# Search over pressure for the target density of ScAl3 (Cu3Au type)

For ScAl3 (Cu3Au type), the pressure is varied until the density equals 3.17 g/cm³ within 0.01 g/cm³. Each run is a PBEsol calculation in the unnamed plane-wave code. Runs are available only at the following settings: 0, 2.5, 5 and 10 GPa.

Starting at 0 GPa, the calculation gives 3.10 g/cm³.

Value so far: too low. Known behaviour: pressure raises the density. Next setting: 5 GPa, result 3.25 g/cm³.

A straight line through the last two runs reaches the target at about 2.3 GPa. The nearest available setting is 2.5 GPa, which gives 3.18 g/cm³.

The target of 3.17 g/cm³ is met within tolerance, and the search stops here.